This search looked among 10 crystals of three elements for one with a formation energy of -0.45 eV/atom, within 0.10 eV/atom. Candidates were calculated one after another using r2SCAN in VASP 6.6.1. The following table lists the mean atomic mass of each candidate, which was known before any calculation.

```json
[
  {"candidate": "Y3NbO7 (Cmcm)", "mean atomic mass (u)": 43},
  {"candidate": "Li6VBr8 (Fm-3m)", "mean atomic mass (u)": 49},
  {"candidate": "NbMoC2 (P4/mmm)", "mean atomic mass (u)": 53},
  {"candidate": "TaNbP2 (P-6)", "mean atomic mass (u)": 84},
  {"candidate": "Ag2GeS3 (Cmc2_1)", "mean atomic mass (u)": 64},
  {"candidate": "In3Ag5O4 (P2)", "mean atomic mass (u)": 79},
  {"candidate": "TiVO3 (R3c)", "mean atomic mass (u)": 29},
  {"candidate": "Hf3TiO8 (Pm-3m)", "mean atomic mass (u)": 59},
  {"candidate": "TiTaW2 (Pmmm)", "mean atomic mass (u)": 149},
  {"candidate": "Al3GaRu2 (C2)", "mean atomic mass (u)": 59}
]
```

Earlier results for crystals of three elements showed that those with a higher mean atomic mass mostly had a higher formation energy. This guided the choice of candidates.

1. The first calculation, for TiTaW2, gave a formation energy of 0.00 eV/atom.
2. The result was above the target, and the next candidate was chosen with a lower mean atomic mass. This was TaNbP2 (84 u), which gave -0.51 eV/atom.

The value was within the tolerance, so this crystal was taken as the result of the search.